Sought is a crystal among 11 crystals that contain carbon whose minimum optical phonon frequency is 169 cm⁻¹ (within 5 cm⁻¹). Candidates are calculated one after the other with PBEsol, using CP2K 2026.2.

For reference, bulk modulus is listed below for all candidates, taken from calculations made earlier.

<table>
<tr><th>candidate</th><th>structure</th><th>bulk modulus (GPa)</th></tr>
<tr><td>K2SrC2O6</td><td>R-3m</td><td>45</td></tr>
<tr><td>HfTaC2</td><td>P4/mmm</td><td>299</td></tr>
<tr><td>CaHgC2O6</td><td>R-3</td><td>83</td></tr>
<tr><td>Si3SnC4</td><td>P-43m</td><td>188</td></tr>
<tr><td>TaNbPC</td><td>P-6m2</td><td>189</td></tr>
<tr><td>Ta2PC</td><td>P6_3/mmc</td><td>256</td></tr>
<tr><td>Ge3C</td><td>P3m1</td><td>87</td></tr>
<tr><td>TaNbC2</td><td>P4/mmm</td><td>336</td></tr>
<tr><td>Al2CS</td><td>R3m</td><td>96</td></tr>
<tr><td>TiSiC2</td><td>P3m1</td><td>179</td></tr>
<tr><td>TiSiC2</td><td>R3m</td><td>191</td></tr>
</table>

Previous calculations on crystals that contain carbon mostly show a higher minimum optical phonon frequency for those with a higher bulk modulus. The search was guided accordingly. The first candidate is TaNbPC, for which 121 cm⁻¹ is obtained. Since the value is too low, a higher bulk modulus is looked for. HfTaC2 (299 GPa) is chosen and gives 165 cm⁻¹. The search is complete at this point. The crystal sought is this one, found after two runs.